## The uniaxial stress of InAgO2 (R-3m) as a function of strain along [1-100] under uniaxial stress

At which strain along [1-100] under uniaxial stress does InAgO2 (R-3m) reach a uniaxial stress of 2.6 GPa, within 0.3 GPa? We answer this with PET-OMat-S calculations in UPET 0.3.1. We can run at -2.4, -1.2, +1.2 and +2.4 % only.

First, at −1.2 %: −1.5 GPa. Next comes +1.2 %, chosen because more stretching needs more tensile stress and the value so far is too low. This run gives 1.4 GPa. From a straight line through the two latest results, the target should lie near +2.2 %. The closest setting, +2.4 %, gives 2.8 GPa. Since this falls within the tolerance, no further run is needed.